The task is to find a crystal with an effective electron mass of 0.293 mₑ, within 0.010 mₑ. There are 12 crystals that contain tellurium to choose from. We calculate them one by one with WC in GPAW. The crystal structures were relaxed beforehand with r2SCAN. We already have the band gap for all candidates from earlier calculations. They are listed below.

```
candidate    structure  band gap (eV)
Cd4Te3Se          Pmm2          0.410
KTeCN             Pbcm          2.771
Cd2Pb2Te3Se       P3m1          1.110
ZnPbTeSe          P3m1          0.636
CdPbTeSe          P3m1          0.713
AlGaAg2Te4         I-4          0.611
Zn4Te3Se         P-4m2          0.962
InCu2BTe4          I-4          0.633
Mg4Te3Se         P-4m2          2.077
CsAu3Te2         P-3m1          2.025
Ca4Te3Se         P-4m2          2.374
Zn3Te2Se          Imm2          0.962
```

Earlier results hold a useful hint for crystals that contain tellurium. Those with a larger band gap tend to have a larger effective electron mass. So the band gap guides the search. Our first choice is Cd2Pb2Te3Se. The calculated effective electron mass is 0.234 mₑ. The value is below the target. Next comes CsAu3Te2, whose band gap is larger at 2.025 eV. The result is 0.296 mₑ. It is within the tolerance, so the search ends with this crystal.